This section searches 13 crystals of three elements for a mean nearest-neighbour distance of 2.517 Å, with a tolerance of 0.020 Å. The mean nearest-neighbour distance is calculated for each candidate in turn, with r2SCAN+SOC in the unnamed code.

For each candidate, the mean atomic mass is already known:

| candidate | structure | mean atomic mass (u) |
|---|---|---|
| Ti3VC4 | I4/mmm | 30.3 |
| MgHgTe2 | I-42d | 120.0 |
| GaAlN2 | P3m1 | 31.2 |
| Nb4V2C3 | P-3m1 | 56.6 |
| Ta3WSi2 | Fmm2 | 130.5 |
| CoNiSi2 | Pmc2_1 | 43.4 |
| TaNbP2 | P4/mmm | 84.0 |
| Si2Ge5Sn | P3m1 | 67.3 |
| YHfC2 | R-3m | 72.9 |
| TiNbC | P3m1 | 50.9 |
| W4Si7Ge | Imm2 | 83.7 |
| Zr3Al3C5 | P6_3/mmc | 37.7 |
| Zr3VC4 | Cmmm | 46.6 |

In earlier results for crystals of three elements, mean atomic mass and mean nearest-neighbour distance have mostly risen together, a higher mean atomic mass going with a larger mean nearest-neighbour distance. This helps decide which candidate to try.

For the first candidate, Ta3WSi2, the result is 2.576 Å. That is too high, so a crystal with a lower mean atomic mass comes next: MgHgTe2, whose mean atomic mass is 120.0 u. It gives 2.807 Å. The result for MgHgTe2 moved away from the target, against the rule of thumb, so the mean atomic mass is not all that counts. The search continues. Since the value is too high, the search turns to a lower mean atomic mass, choosing TaNbP2 (84.0 u). It gives 2.524 Å. This crystal is the one that was looked for, so the search ends after three runs.